Choosing the thickness of a film with (10-10) faces that gives Sc2AlN3 (P-3m1) a target surface energy

The thickness of a film with (10-10) faces is varied until the surface energy of Sc2AlN3 (P-3m1) lies within 0.030 J/m² of 2.428 J/m². The surface energy is obtained with PBE in Quantum ESPRESSO. Only the settings 5.4, 8.1, 10.8 and 13.4 Å are available for calculation.

The first run, at 13.4 Å, gives 2.927 J/m². At the starting setting, which lies at one end of the range, the value came out too high. All remaining candidates lie on one side of this setting. Of these, 8.1 Å was run next. Its result is 2.911 J/m². A larger step in the same direction is needed. The run at 5.4 Å gives 2.414 J/m². The deviation from 2.428 J/m² is within the tolerance. In total, the search took three runs.